Using SevenNet-l3i5 in SevenNet, we search for the biaxial strain in the (001) plane at which the in-plane stress of Si2GeO6 (C2) lies within 0.2 GPa of 1.0 GPa. Runs are available only at -2.4, -1.2, +1.2 and +2.4 %, and no intermediate settings may be used.

A first calculation at +2.4 % yields 1.7 GPa. So far the value is too high. Since more stretching needs more tensile stress, the next setting should lie on the side that corrects this, and we therefore try -1.2 %, which gives -0.9 GPa.

From a linear estimate through the last two runs, the target should lie near +1.4 %. The closest setting on offer is +1.2 %, which gives 0.9 GPa. Since this is close enough to the target of 1.0 GPa, no further runs are needed.

To close the exercise, the table below summarizes each run in the sequence in which it was made.

```
strain (%)  in-plane stress (GPa)
2.4                           1.7
-1.2                         -0.9
1.2                           0.9
```